In this part we want to find which of 12 sheets that contain cadmium has an energy above the bulk of 0.174 J/m², within 0.008 J/m². The energy above the bulk is calculated for one candidate at a time with PBE+D3(BJ) in GPAW. For each candidate, the layer spacing is known from previous calculations:

```
candidate,form,layer spacing (Å)
CdGeI4,3 layers,6.88
CdSnS3,2 layers,8.56
ZnCdCl4,3 layers,5.85
CdGeI6,3 layers,6.84
CdPbTe2,3 layers,8.37
ZnCdP2S6,2 layers,6.47
HfCdCl6,2 layers,5.93
MgCdCl4,2 layers,5.90
CdHgPCl,2 layers,7.03
CdSiS3,2 layers,9.20
CaCdBr4,2 layers,6.34
CdBr2,2 layers,6.34
```

Previous results for sheets that contain cadmium suggest that the layer spacing and the energy above the bulk tend to rise together: a larger layer spacing mostly means a higher energy above the bulk. We let this guide our choice.

First we calculated CdPbTe2: 0.350 J/m². The value is above the target, so we picked CaCdBr4, which has a smaller layer spacing (6.34 Å). Its result is 0.199 J/m². A straight line through the last two results puts the target at a layer spacing of about 6.00 Å. Of the candidates left, HfCdCl6 comes nearest (5.93 Å), and it gives 0.178 J/m². Since this is within the tolerance of the target, we can stop here.